## GaInN2 (R-3m) and biaxial strain in the (0001) plane: a step-by-step search for a wanted minimum direct gap

This search asks which biaxial strain in the (0001) plane gives GaInN2 (R-3m) a minimum direct gap of 1.26 eV, with a tolerance of 0.01 eV. The answer comes from a series of calculations with r2SCAN+rVV10 in VASP 6.6.1. For these calculations we started from crystal structures that had been relaxed with PBEsol. Only -3.6, -2.4, -1.2 and 0 % are available as settings for the runs, and any answer must be chosen from among them.

A first run at 0 % gives us 1.18 eV.

Since the first run sat at the edge of the available settings and its value was too low, all remaining candidates lie on one side. Of these, -1.2 % comes next, and it gives 1.26 eV.

That result is close enough to the target, 1.26 eV, and the search ends after two runs.